We look for a crystal among 13 crystals that contain zinc whose formation energy is -1.738 eV/atom, to within 0.070 eV/atom. Each candidate is calculated separately with MACE-MPA-0+D3(BJ), using MACE. We already know the mean atomic mass of all candidates, as listed here.

```
candidate	structure	mean atomic mass (u)
ZnS	zinc blende	49
MgZn2GaInO6	Pm	40
Na2ZnSiO4	C222_1	25
Mg2ZnTe2S	P3m1	67
CaZnO2	R3m	34
ZnCdTe2	P6_3mc	108
MgZnCdS3	P3m1	50
MgZnCd2Te4	P3m1	103
Mg2Zn3HgS6	P3m1	53
Cs2ZnS2O6	R-3m	45
MgZn3O4	Pm	36
Mg5ZnHg2Te4S4	P1	77
MgZnO2	R3m	30
```

The choice is guided by earlier results for crystals that contain zinc. In those, crystals with a higher mean atomic mass mostly show a higher formation energy. The first calculation, for CaZnO2, gives -2.220 eV/atom. Too low. The next candidate should have a higher mean atomic mass, so we take Mg2Zn3HgS6, whose mean atomic mass is 53 u. Result: -0.947 eV/atom. Linear estimate from the last two points: a mean atomic mass of about 41 u. The closest remaining candidate is MgZn2GaInO6, at 40 u, and it yields -1.927 eV/atom. The last two results, on a straight line, point to a mean atomic mass of roughly 43 u. Among those left, Cs2ZnS2O6 is closest (45 u). Result: -1.751 eV/atom. The search is complete: this is the crystal we were after, found after four runs.